To establish the pressure at which the mean nearest-neighbour distance of Mg2Pb (antifluorite) equaled 2.91 Å to within 0.01 Å, a series of r2SCAN calculations was run in GPAW 26.7.0. Only the settings 0, 2, 4 and 8 GPa were available for the calculations.

We started at 0 GPa and obtained 2.96 Å. The result was too high, so the next setting was taken on the side indicated by the relation that pressure usually brings the atoms closer together. 2 GPa was then calculated, giving 2.91 Å. With this value within the tolerance, the search ended.